The aim was to find the biaxial strain in the (001) plane at which the electronic permittivity of GaInP2 (Pmn2_1) reached 9.574 within 0.006. This was determined from r2SCAN calculations in the unnamed plane-wave code. The grid of settings comprised -2.25, -1.5, -0.75 and 0 % only.

Starting at 0 %, we obtained 9.623. Since the result from the extreme setting used first was too high, all remaining candidates lay on one side of it. The run with -0.75 % followed and yielded 9.573.

With this result inside the tolerance, the search ended. An interpolation of the results indicated that exactly 9.574 would be obtained at roughly -0.735 %.